The question here is at which biaxial strain in the (001) plane the volume per atom of Nb3Ni4WSi4 (Pm) reaches 13.116 Å³, within 0.020 Å³. We'll answer it with PET-MAD-S 1.6 calculations in UPET 0.3.1. The runs are limited to -2.4, -1.6, -0.8 and 0 %, with nothing in between.

We start at -0.8 % and get 13.003 Å³.
So far the result is too low. The physics helps here: stretching a crystal usually gives it more volume. Following that, we pick 0 %, which comes out at 13.123 Å³.
This result meets the target within the tolerance, and with two runs made, we're finished.
For the record, interpolation between the runs puts exactly 13.116 Å³ at about -0.047 %.